Here we search 13 crystals of space group P-43m for one with a band gap of 3.4 eV, accepting a deviation of 0.1 eV. The calculations, made one candidate at a time, use LDA (VWN) in FLEUR. It should be mentioned that the crystal structures were taken from an earlier relaxation with PBEsol.

To guide the search we use the mean atomic mass, which is known for each candidate and shown in the following table.

| candidate | mean atomic mass (u) |
|---|---|
| GaIn3Sb4 | 112.65 |
| Ge3Sn5 | 101.43 |
| Cd4SeS3 | 78.10 |
| AlIn3N4 | 53.43 |
| Si3Ge4Sn | 61.69 |
| MnAgPtPb | 141.27 |
| GaAl3N4 | 25.84 |
| NbCu3S4 | 51.47 |
| AlGa3P4 | 45.01 |
| ZnCd3Se4 | 89.81 |
| Al4Sb3P | 63.02 |
| TaCu3Te4 | 110.25 |
| Zn4SeS3 | 54.58 |

Within crystals of space group P-43m, earlier results show that the band gap is mostly smaller when the mean atomic mass is higher. This observation guides the choice that follows.

For the first run we choose NbCu3S4, and obtain 1.6 eV.

We are below the target, so we look for a lower mean atomic mass. The choice falls on GaAl3N4, with 25.84 u, which gives 3.4 eV.

Its value matches the target of 3.4 eV within the tolerance, so this crystal is the one we sought.